How we picked a crystal by its basal-plane lattice thermal conductivity at 300 K from crystals that contain tin

Among 15 crystals that contain tin, we looked for a crystal whose basal-plane lattice thermal conductivity at 300 K came to 13.92 W/(m K), to within 0.50 W/(m K), running PBEsol in the unnamed plane-wave code for one candidate at a time. What we knew going in was the mean atomic mass of each candidate, shown below.

| candidate | structure | mean atomic mass (u) |
|---|---|---|
| Cu2ZnSnS4 | I-42m | 54.9 |
| Cu2HgSnS4 | I-42m | 71.8 |
| CdAg2SnTe4 | I-42m | 119.7 |
| Cu2ZnSnS4 | P-42c | 54.9 |
| MgAg2SnSe4 | I-42m | 84.3 |
| GeSnO4 | I4_1md | 42.6 |
| Hg2GeSnAs4 | I-4 | 111.5 |
| Ge5SnN8 | R-3m | 42.4 |
| ZnSnSb2 | P-4m2 | 106.9 |
| Ba3HfSn2O9 | P-3m1 | 64.8 |
| HfGe2SnO8 | I-4 | 47.5 |
| Cd2GeSnAs4 | I-4 | 89.5 |
| Cu2ZnSnSe4 | I-4 | 78.4 |
| Ba2TiSnO6 | P4mm | 53.7 |
| CdSnAs2 | I-42d | 95.2 |

Earlier results for crystals that contain tin showed that those with a higher mean atomic mass mostly had a lower basal-plane lattice thermal conductivity at 300 K. We used that to guide the choice.

First up was Cu2ZnSnSe4. Its basal-plane lattice thermal conductivity at 300 K was 7.54 W/(m K).

With the result below the target, we chose Cu2ZnSnS4 (I-42m), which had a lower mean atomic mass at 54.9 u, and got 13.74 W/(m K).

That result met the target, and we were done after two runs.